Among 12 crystals that contain chlorine, we search for one with an elastic constant C12 of 17.2 GPa, within 1.0 GPa, calculating each candidate in turn with PET-OMat-S in UPET 0.3.1.

Earlier work has calculated the formation energy for all candidates. The table lists them.

```json
[
  {"candidate": "CsCaCl3 (cubic perovskite)", "formation energy (eV/atom)": -2.46},
  {"candidate": "Cd2SbCl (R-3m)", "formation energy (eV/atom)": -0.34},
  {"candidate": "K3BaSe2Cl (P4/mmm)", "formation energy (eV/atom)": -1.55},
  {"candidate": "Na4BN2Cl (P4/mmm)", "formation energy (eV/atom)": -0.73},
  {"candidate": "MgCdAsCl (P3m1)", "formation energy (eV/atom)": -0.66},
  {"candidate": "KAgCl2 (P-3m1)", "formation energy (eV/atom)": -1.29},
  {"candidate": "Zr2NCl (P-6m2)", "formation energy (eV/atom)": -1.19},
  {"candidate": "Ca2SnPCl3 (P4/mmm)", "formation energy (eV/atom)": -1.64},
  {"candidate": "Li6MnCl8 (Fm-3m)", "formation energy (eV/atom)": -1.83},
  {"candidate": "Mg3PCl3 (Pm-3m)", "formation energy (eV/atom)": -1.49},
  {"candidate": "Cd2BiCl (R-3m)", "formation energy (eV/atom)": -0.28},
  {"candidate": "NaLiCl2 (P4/mmm)", "formation energy (eV/atom)": -1.92}
]
```

In earlier results for crystals that contain chlorine, candidates whose formation energy is higher mostly have an elastic constant C12 that is higher. This guides which one the search tries.

First up is KAgCl2, yielding 21.9 GPa. Since the value lies above the target, we choose Mg3PCl3 for its lower formation energy, -1.49 eV/atom. Its result is 29.2 GPa. The result for Mg3PCl3 moves away from the target, against the rule of thumb, so the formation energy is not all that counts. The search continues. To bring the value down, we try Li6MnCl8, with a formation energy of -1.83 eV/atom, which is lower. It returns 18.1 GPa. The result meets the target of 17.2 GPa, so this crystal is the answer.